Out of 14 crystals of three elements, we want the one with a band gap of 0.9 eV, within 0.1 eV. Calculations use vdW-DF-cx in VASP 6.6.1 and treat one candidate at a time. The crystal structures had been relaxed with r2SCAN before these calculations.

The following table gives the known mean atomic mass of each candidate.

| candidate | structure | mean atomic mass (u) |
|---|---|---|
| KTaO3 | cubic perovskite | 53.61 |
| Li3SbO4 | P-43n | 25.82 |
| Nb4As3P | P1 | 78.42 |
| TiGe3O8 | Pmmm | 32.81 |
| Hg6TeS5 | C2 | 124.29 |
| Zr4Si3Ge5 | Cm | 67.69 |
| Mg3ZnF8 | Immm | 24.19 |
| ZrSnS4 | I-4m2 | 56.36 |
| TaNbN2 | Cmc2_1 | 75.47 |
| YMgAg | P6_3/mmc | 73.69 |
| Al3Ga2Sb5 | R3m | 82.92 |
| ScInN2 | C2/m | 46.95 |
| KTaO3 | Pnma | 53.61 |
| Si3Ge12Sn | Pm | 67.16 |

Among crystals of three elements, a higher mean atomic mass has so far mostly gone with a smaller band gap. This guides the choice of the next candidate.

The first candidate is Nb4As3P, and its band gap comes out as 0.0 eV. As the value falls short of the target, the next candidate is chosen with a lower mean atomic mass. This is Si3Ge12Sn (67.16 u), which yields 0.0 eV. The result is below target, so KTaO3 (cubic perovskite), with a lower mean atomic mass of 53.61 u, is next. It gives 2.1 eV. The linear estimate through the last two points is a mean atomic mass of about 61.35 u. We calculate ZrSnS4, whose mean atomic mass of 56.36 u is closest, and get 0.9 eV. So this is the crystal we were looking for.